The volume per atom of NaMgSb (P4/nmm) as a function of strain along [110] under uniaxial stress: locating the target

This part of the work searches over strain along [110] under uniaxial stress for NaMgSb (P4/nmm) until its volume per atom matches 26.900 Å³ to within 0.020 Å³, using PBEsol calculations in VASP. The available settings are -2, -1, 0, +1 and +2 %, and nothing in between can be run.

At 0 %, the starting point, the result is 27.006 Å³. Our current value is too high, and stretching a crystal usually gives it more volume. That tells us which side to search, so the next setting was -2 %, giving 26.809 Å³. Following a straight line through the last two runs, the target should be near -1.1 %. At -1 %, the nearest setting available, we get 26.906 Å³. With that inside the tolerance, we can stop. The search used three runs altogether.